This section searches 10 crystals of three elements for one with an effective electron mass of 0.607 mₑ, within 0.020 mₑ, calculating one candidate at a time with r2SCAN+D3(BJ) in VASP 6.6.1. Earlier calculations give the following values of minimum direct gap for the candidates.

| candidate | structure | minimum direct gap (eV) |
|---|---|---|
| W4Se7S | Cm | 1.6 |
| BaPbF4 | P4/nmm | 4.6 |
| AlAuS2 | I-42d | 1.3 |
| ZrNCl | R-3m | 2.5 |
| In4SeS3 | P1 | 1.9 |
| Al4SbAs3 | P-43m | 1.1 |
| Mg3ICl5 | P31m | 5.6 |
| In4Se3S | Cm | 0.9 |
| AlB7P8 | Fmm2 | 0.9 |
| Ga4Se3S | Cm | 1.6 |

Among crystals of three elements, a larger minimum direct gap has mostly gone with a larger effective electron mass in earlier results, and the search uses this as a guide.

For AlB7P8, the first candidate, the result is 0.305 mₑ. Since the result is too low, the next candidate has a larger minimum direct gap. In4SeS3, with 1.9 eV, gives 0.304 mₑ. Contrary to the rule of thumb, the result for In4SeS3 is further from the target. The minimum direct gap alone does not settle the matter, and the search proceeds. Since the result is too low, the next candidate has a larger minimum direct gap. BaPbF4, with 4.6 eV, gives 0.598 mₑ. Since the result falls within the tolerance of the target, this crystal is the answer and the search ends.